Goal for W3MoO12 (Pmm2): find the biaxial strain in the (010) plane at which its strain normal to the plane reaches 0.37 %, within 0.08 %. We calculate this with PBEsol in VASP 6.6.1. The available settings are limited to -1, -0.5, +0.5 and +1 %, and the answer must be sought among these.

At -1 % the first run comes out at 0.86 %.

With the value too high and knowing that a crystal that is stretched in a plane usually gets thinner across it, we step over to -0.5 %. That run gives 0.43 %.

Good enough. At -0.5 % the result is 0.43 %, so we stop here after two runs.